Searching crystals that contain indium for a target elastic constant C13

This section searches 10 crystals that contain indium for an elastic constant C13 of 36 GPa within 3 GPa. Each candidate is calculated in turn with MACE-MPA-0 in MACE. Earlier calculations give the formation energy of each candidate, as the following table lists.

```
candidate    structure  formation energy (eV/atom)
In4SiPb            R3m                      0.1770
In2Ni2Au          P3m1                     -0.1642
LuInN2          P4/mmm                     -0.8388
YInN2           P4/mmm                     -0.7097
In6SbAs4P           R3                     -0.2223
Al5InPN5          P3m1                     -0.9598
In2CdGeSb4       I-42m                     -0.0367
AlGa4In3As8        R3m                     -0.3009
In2Ni3Pd         P-6m2                     -0.1069
AlInSbP          P-4m2                     -0.2187
```

Earlier results for crystals that contain indium show that those with a higher formation energy mostly have a lower elastic constant C13. This guides the choice of candidates. We begin with AlInSbP, which gives 47 GPa. This is too high, so we turn to a crystal with a higher formation energy: In2Ni3Pd, with -0.1069 eV/atom, which gives 50 GPa. For In2Ni3Pd, the result departs from the target despite the rule of thumb. The formation energy alone does not determine the outcome. To bring the result down, we take a crystal with a higher formation energy, namely In4SiPb at 0.1770 eV/atom. Its result is 31 GPa. The value falls short of the target, so we move to In2CdGeSb4, whose formation energy of -0.0367 eV/atom is lower. It gives 35 GPa. This crystal is the one the search looks for, so it ends here.